### Setting the mean nearest-neighbour distance of GaInSbAs (Pmm2) by varying the biaxial strain in the (100) plane

We search for the biaxial strain in the (100) plane at which the mean nearest-neighbour distance of GaInSbAs (Pmm2) equals 2.5751 Å within 0.0020 Å, using PET-MAD-S 1.6 in UPET 0.3.1. Runs can only be done at -2.4, -1.2, 0, +1.2 and +2.4 %. Nothing in between is available.

The search begins at +1.2 %, with a result of 2.5981 Å. So far the result is too high. It is known that stretching a crystal usually moves its atoms apart. This points to 0 % as the next setting, and it gives 2.5860 Å. A straight line through the last two runs reaches the target at about -1.1 %. The nearest available setting is -1.2 %, which gives 2.5741 Å. That is close enough to the target of 2.5751 Å, so the search stops here after three runs.